The question is at which biaxial strain in the (010) plane the volume per atom of In6Te2Se3S (Cm) reaches 29.13 Å³, within 0.09 Å³. I answered it with PBE+D3(BJ) calculations in VASP 6.6.1. We can run the calculations at -4.5, -3, -1.5 and 0 % and at no other setting.

A first calculation at 0 % returns 30.95 Å³. So far the value is too high. The next setting follows from the fact that stretching a crystal usually gives it more volume, which points to -3 %. Its result is 29.67 Å³. From the last two runs, a linear estimate lands at about -4.3 %. At -4.5 %, the closest setting available, the result is 29.12 Å³. This is close enough to 29.13 Å³, and the search ends after three runs.

For reference, this is the full list of runs, in the sequence they were carried out:

```
strain (%)  volume per atom (Å³)
0                          30.95
-3                         29.67
-4.5                       29.12
```